Finding a crystal with a chosen density of states near the Fermi level among crystals that contain titanium

The question is which of 15 crystals that contain titanium has a density of states near the Fermi level of 0.50 states/eV per atom, within 0.01 states/eV per atom. The density of states near the Fermi level is calculated with PBE in GPAW, one candidate at a time. The crystal structures were relaxed beforehand with PBE+D3(BJ), not with the method used for these values. The mean atomic mass of each candidate, known in advance, is listed here.

```
candidate,structure,mean atomic mass (u)
TiWSeS3,P3m1,68
TiSeS,P3m1,53
TiWSe2S2,P-6m2,76
Ti2As3P2I3,Cm,76
TiReSe4,P-6m2,92
TiSnS4,P2/m,49
Ti3Se4S2,P3m1,58
TiSn2Se6,R-3,84
TiSe2,CdI2 type,69
TiSn2Se6,C2/m,84
TiSbTe2Se2,Pm,97
TiWTe2Se2,P3m1,107
TiSnTe4,P2/m,113
ZrTiBr3Cl3,P31m,61
TiSnSe4,P2/m,80
```

A rule of thumb from earlier work on crystals that contain titanium: where the mean atomic mass is higher, the density of states near the Fermi level is mostly higher. This guides the choice here. The first candidate is TiWSe2S2, and its density of states near the Fermi level comes out at 0.21 states/eV per atom. To bring the value up, the next candidate needs a higher mean atomic mass. That is TiSnTe4, with 113 u, which gives 0.50 states/eV per atom. The answer is TiSnTe4, with 0.50 states/eV per atom, found after two runs.